### NiAuSi4 (P4/mmm): mean nearest-neighbour distance against pressure

At which pressure does the mean nearest-neighbour distance of NiAuSi4 (P4/mmm) reach 2.3660 Å, to within 0.0020 Å? Calculations with PBEsol in VASP answer this. The available settings are 0, 1.5, 3, 4.5 and 6 GPa, and no others.

At 0 GPa, the first calculation gives 2.3992 Å. The value so far is too high. Since pressure usually brings the atoms closer together, the next setting is 3 GPa, on the side this points to. It gives 2.3822 Å.

The last two runs, joined by a straight line, point to about 5.9 GPa. The run is made at 6 GPa, the nearest setting, and gives 2.3668 Å. That is within the tolerance, so the search ends here.